**The biaxial strain in the (001) plane that gives GaAlAs2 (P-4m2) a chosen minimum direct gap**

For GaAlAs2 (P-4m2), the minimum direct gap depends on biaxial strain in the (001) plane. The aim is a value of 1.637 eV, within 0.004 eV. The calculations are done with HSE06@PBE in GPAW. The geometries were not relaxed in this step. They had been relaxed with PBE before. The settings at which a calculation may be performed are restricted to -1.5, -1, -0.5 and 0 %.

Start at 0 %. The result is 1.577 eV.

The first run used a setting at one end of the range. Its result was too low. Only settings on one side remain. The next run uses −1 %. It gives 1.637 eV. The target is 1.637 eV, and this is within the tolerance. We stop here.